The aim is to find the biaxial strain in the (001) plane that brings the c-axis product of resistivity and mean free path of YNi2B2C (I4/mmm) to 9.8 ×10⁻¹⁶ Ω m², to within 0.1 ×10⁻¹⁶ Ω m². Calculations use r2SCAN in the unnamed plane-wave code. Any run has to use one of -3, -2, -1 and 0 %.

At 0 %, the first result is 11.4 ×10⁻¹⁶ Ω m². Starting from an extreme setting left just one direction open once the first value proved too high. Next in line is −2 %, which yields 9.1 ×10⁻¹⁶ Ω m². A straight line through the last two runs reaches the target at about −1.4 %. The nearest available setting is −1 %, which gives 9.8 ×10⁻¹⁶ Ω m². That is close enough to the target of 9.8 ×10⁻¹⁶ Ω m², and the search stops here.